One of 9 crystals of space group Pm is wanted whose effective electron mass is 0.32 mₑ within 0.02 mₑ. The effective electron mass comes from r2SCAN runs in VASP, one crystal per run. All crystal structures had been relaxed with PBE before these calculations.

Earlier calculations give the following band gaps for the candidates.

```json
[
  {"candidate": "CsRbP2H4O8", "band gap (eV)": 5.6},
  {"candidate": "HfSn2N4", "band gap (eV)": 1.0},
  {"candidate": "AlGa2BP4", "band gap (eV)": 1.0},
  {"candidate": "Ce2LuYO6", "band gap (eV)": 0.6},
  {"candidate": "Al2Ga2Sb3As", "band gap (eV)": 0.4},
  {"candidate": "Al2AsP", "band gap (eV)": 1.7},
  {"candidate": "Ga4SbAs2P", "band gap (eV)": 0.4},
  {"candidate": "LuYAl2O6", "band gap (eV)": 4.4},
  {"candidate": "Cd3HgSe2S2", "band gap (eV)": 0.7}
]
```

The band gap serves as a guide here, since earlier results for crystals of space group Pm show that a larger band gap mostly comes with a larger effective electron mass. HfSn2N4 comes first and gives 0.23 mₑ. Below the target. Next is Al2AsP, whose band gap is larger at 1.7 eV, with a result of 0.32 mₑ. It meets the target 0.32 mₑ, and the search ends with this crystal.